Target uniaxial stress of Ti3AlN (Pm-3m) and the strain along [110] under uniaxial stress that yields it

Using SIESTA 5.4.2 with RPBE, we locate the strain along [110] under uniaxial stress at which Ti3AlN (Pm-3m) reaches a uniaxial stress of 2.076 GPa to within 0.300 GPa. The available settings are limited to -3, -1.5, +1.5 and +3 %.

The search begins at −1.5 %, which gives −1.701 GPa. We know that more stretching needs more tensile stress. As the present value is too low, the search continues with +1.5 % and obtains 1.284 GPa.

From a straight line through the two most recent runs, the target lies at roughly +2.3 %. At +3 %, the closest available setting, we find 2.724 GPa. The search ends without a match. The neighbouring settings +1.5 % and +3 % bracket the target of 2.076 GPa, yet both results lie outside the tolerance. +3 % comes closest, at 2.724 GPa, and a straight line between the two results crosses the target near +2.3 %.